Locating a desired ionisation energy among films that contain cadmium

We screened 10 films that contain cadmium for an ionisation energy of 5.23 eV, within 0.06 eV, by calculating one candidate at a time with PBE+D4 in CP2K.

For each candidate, the band gap had been obtained in earlier calculations. These values are shown below.

```
candidate         crystal structure                     film  band gap (eV)
Cd2SbAs(010)                      –   8 Å, Sb at the surface           0.47
Cd2BiAs(010)                      –   8 Å, Bi at the surface           0.27
ZnCdTe2(11-20)                 P3m1                    4.5 Å           2.63
CaCdF4(11-20)                  R-3m                    5.7 Å           3.63
Cd2AsP(010)                       –    8 Å, P at the surface           0.65
Cd3Se2S(110)                      –   13 Å, S at the surface           1.14
Cd3TeSe2(110)                     –  13 Å, Te at the surface           0.92
Cd2HgSeS2(11-20)               P3m1                    6.3 Å           1.37
CdAs(010)                         –   8 Å, As at the surface           0.65
CdSe(110)               zinc blende                   10.9 Å           1.26
```

Previous results on films that contain cadmium showed the band gap and the ionisation energy mostly rising together, those with a larger band gap having a higher ionisation energy. This guided the search.

1. First, 4.02 eV was obtained for Cd2BiAs(010).
2. To raise the result, we selected Cd2HgSeS2(11-20), whose band gap of 1.37 eV was larger, and obtained 5.60 eV.
3. The last two results, joined by a straight line, pointed to a band gap of about 1.11 eV. Among those left, Cd3Se2S(110) was closest at 1.14 eV, and it gave 5.81 eV.
4. The result for Cd3Se2S(110) moved away from the target, contrary to the rule of thumb, so the band gap did not determine the outcome alone. The search continued. To lower the result, we selected Cd2SbAs(010), whose band gap of 0.47 eV was smaller, and obtained 4.19 eV.
5. Drawing a straight line through the last two results gave an estimated band gap of about 0.90 eV. The closest remaining candidate was Cd3TeSe2(110), with 0.92 eV, which gave 5.24 eV.

This crystal was accordingly the one sought, and no further candidates were examined after five runs.